On the pressure required for a given density of Cu2SnPbS5 (P3m1)

The question is at which pressure the density of Cu2SnPbS5 (P3m1) reaches 5.890 g/cm³, within 0.010 g/cm³. I approached it with rev-vdW-DF2 calculations in VASP. The available settings are limited to 0, 0.5, 1 and 2 GPa, so the answer has to be taken from among these.

At 2 GPa, the calculation gives 6.040 g/cm³. At this point the result is too high. It is known that pressure raises the density, so the search moves to 1 GPa. This gives 5.941 g/cm³.

A straight line through the last two runs reaches the target at about 0.48 GPa. The nearest available setting is 0.5 GPa, which gave 5.889 g/cm³. This meets the target within the tolerance. The search is complete after three runs.